**The transverse strain of Zr2HfTi2N5 (R-3m) as a function of strain along [0001] under uniaxial stress**

The aim here is to find the strain along [0001] under uniaxial stress that gives Zr2HfTi2N5 (R-3m) a transverse strain of −0.590 %, within 0.070 %. I ran the calculations with PET-OMAD-S in UPET 0.3.1. The available settings are -2, -1, +1 and +2 %. No runs are possible between or beyond these values.

At +1 %, the first run gave −0.322 %.

The current value is too high. A crystal that is stretched in one direction usually shrinks across it, so I chose +2 % as the next setting. It gave −0.632 %.

Since this lies within the tolerance, no further runs were needed. The search took two runs in total.